A search for effective hole mass among crystals that contain phosphorus

Among 11 crystals that contain phosphorus, which one reaches an effective hole mass of 0.417 mₑ, within 0.070 mₑ? Calculations with PBE in VASP 6.6.1 go through them one at a time. The structures used here had been relaxed beforehand with a different method, PBEsol. Earlier calculations already give the minimum direct gap of each candidate:

| candidate | structure | minimum direct gap (eV) |
|---|---|---|
| Al5As2P3 | Imm2 | 1.47 |
| Al2Ga3Sb3P2 | Imm2 | 0.39 |
| Ga6PN5 | P31m | 1.36 |
| Al2Ga2As3P | Cm | 1.07 |
| InNi2PO6 | R3 | 1.17 |
| AlB3P2N2 | P3m1 | 0.96 |
| Al6SbAs2P3 | C2 | 1.17 |
| Sr3P2O8 | R-3m | 5.91 |
| Al3GaIn2P6 | P-4m2 | 1.65 |
| AlIn2SbP2 | Imm2 | 0.36 |
| GaBP2 | R3m | 1.24 |

For crystals that contain phosphorus, earlier data suggest the minimum direct gap and the effective hole mass mostly rise together: a larger minimum direct gap usually means a larger effective hole mass. This steers the search.

First up is AlIn2SbP2, which gives 0.117 mₑ. The result is below the target. Moving to a larger minimum direct gap, we try AlB3P2N2 (0.96 eV), which gives 0.388 mₑ. This crystal meets the target, so the search is done.